**Matching a wanted electron affinity within single layers**

This search looks among 9 single layers for one whose electron affinity equals 4.46 eV, within 0.04 eV. Candidates are calculated one after the other with WC in Quantum ESPRESSO 7.5. The following table gives the mean nearest-neighbour distance of the candidates, as obtained in earlier calculations.

```
candidate  mean nearest-neighbour distance (Å)
BiAsTe2Se                                 2.90
PtTe2                                     2.69
BN                                        1.45
GeS                                       2.38
Mo3Te2Se4                                 2.56
PbCl2                                     2.90
GeTe                                      2.70
GeSe                                      2.51
GeO                                       2.08
```

For single layers, earlier results indicate that the electron affinity is mostly larger where the mean nearest-neighbour distance is larger. The search uses this to decide which candidate to try.

Starting with PtTe2, the calculated electron affinity is 4.08 eV. Because the value is too low, the search turns to BiAsTe2Se, which has a larger mean nearest-neighbour distance (2.90 Å). The calculation gives 4.45 eV. With this result inside the tolerance, the crystal is identified, and the workflow stops after two runs.